Target: a band gap of 5.31 eV for AlBN2 (P3m1), within 0.01 eV. Calculations with G0W0@PBE in VASP 6.6.1 search over strain along [11-20] under uniaxial stress. All crystal structures had first been relaxed with PBEsol. The search is limited to runs at -3, -2, -1 and 0 %.

The first run, at 0 %, gives 5.54 eV. The first run used the extreme setting and gave a value that is too high, so only settings on one side remain. The next is −2 %, which gives 5.40 eV. A straight line through the last two runs reaches the target at about −3.3 %. The nearest available setting, −3 %, gives 5.31 eV. This is within tolerance of the target, 5.31 eV, and the search ends after three runs.